The aim is to set the pressure so that La3YAl4O12 (Im-3m) reaches a volume per atom of 10.532 Å³, to within 0.030 Å³. Calculations with PET-OMat-S in UPET 0.3.1 are used for this. Calculations can be run at 0, 3, 6 and 12 GPa, and at no other setting.

A first calculation at 0 GPa gives 10.854 Å³.

The current value is too high. It is known that pressure lowers the volume per atom. This points towards 6 GPa, which gives 10.545 Å³.

The target is met at 6 GPa, with 10.545 Å³. In total we needed two runs.